### Which of the crystals that contain tellurium has the wanted effective electron mass?

Here the question is which of 8 crystals that contain tellurium reaches an effective electron mass of 0.5 mₑ, within 0.1 mₑ. The candidates are calculated with rVV10 in the unnamed plane-wave code, one at a time. The table below lists the band gap of each candidate, taken from earlier calculations.

```
candidate	structure	band gap (eV)
Ge4PbTe4S	R3m	0.71
TeH4CN2	P2_12_12	1.77
SiBiTe3	R-3	0.45
Ge4SnTe4Se	R3m	0.61
TeSe5	C2	0.44
AsTeI	P3m1	0.88
Ga4Te3S	Cm	0.41
Bi4Te2Se3S	Pm	0.58
```

The choice is guided by earlier results for crystals that contain tellurium. In these, a larger band gap mostly comes with a larger effective electron mass.

First we calculate Bi4Te2Se3S and obtain 0.1 mₑ. As the value falls short of the target, a crystal with a larger band gap is chosen next. This is Ge4PbTe4S, at 0.71 eV, and the result is 0.2 mₑ. Below the target: a larger band gap is needed, and AsTeI, at 0.88 eV, gives 0.9 mₑ. After three runs, it is worth taking stock. The rule behind the search, together with the values computed so far, places the wanted band gap between 0.71 eV and 0.88 eV. None of the candidates left to try has a value in that interval, so the search stops at this point. Of the crystals computed, Ge4PbTe4S came closest, at 0.2 mₑ.